Question: which of 8 films that contain lead has an ionisation energy of 5.04 eV, within 0.01 eV? The ionisation energy is calculated for one candidate at a time with LDA in PySCF 2.15.1. Relaxation of the crystal structures had been carried out with PBE beforehand.

The table below lists the band gap of each candidate, taken from earlier calculations.

| candidate | crystal structure | film | band gap (eV) |
|---|---|---|---|
| SnPbSeS(11-20) | R3m | 4.3 Å | 1.2 |
| Pb2TeS(11-20) | R-3m | 8.9 Å | 1.1 |
| PbTe(001) | rock salt | 19.7 Å | 1.0 |
| SnPb2Se2S(11-20) | P3m1 | 6.5 Å | 0.5 |
| CsPbBr3(100) | I4/mcm | 4.2 Å | 1.9 |
| Pb3Te2Se(10-10) | P-3m1 | 15.8 Å | 0.6 |
| Pb4SeS3(10-10) | R-3m | 6.2 Å | 0.4 |
| GeSn2Pb(11-20) | P3m1 | 4.6 Å | 0.3 |

Among films that contain lead, a larger band gap has mostly gone with a higher ionisation energy in earlier results, and the search uses this as a guide. The first candidate is CsPbBr3(100), and its ionisation energy comes out as 6.23 eV. With the result too high, the search moves to Pb3Te2Se(10-10), whose band gap is 0.6 eV, a smaller value. It yields 4.85 eV. With the result too low, the search moves to PbTe(001), whose band gap is 1.0 eV, a larger value. It yields 5.03 eV. Since this crystal fits, the search stops after three runs.